Here the pressure is varied until the calculated volume per atom of In3Cu2Sn (Amm2) lies within 0.060 Å³ of 19.834 Å³. All runs use PBEsol in VASP. Calculations are limited to a fixed set of settings, namely 0, 1.5, 3 and 4.5 GPa.

The search begins at 3 GPa, where the calculation gives 19.448 Å³. The latest result is too low. The next setting is taken from the side indicated by the fact that pressure lowers the volume per atom, so the search proceeds to 0 GPa, where the value is 20.302 Å³. The linear estimate from the last two runs is about 1.6 GPa. Taking the nearest available setting, 1.5 GPa, the calculation gives 19.846 Å³. This result lies within the tolerance around the target of 19.834 Å³, so the search stops here after three runs.

All of these runs are collected in the following table, in the sequence in which they were carried out.

\begin{tabular}{lr}
\hline
pressure (GPa) & volume per atom (Å³) \\
\hline
3 & 19.448 \\
0 & 20.302 \\
1.5 & 19.846 \\
\hline
\end{tabular}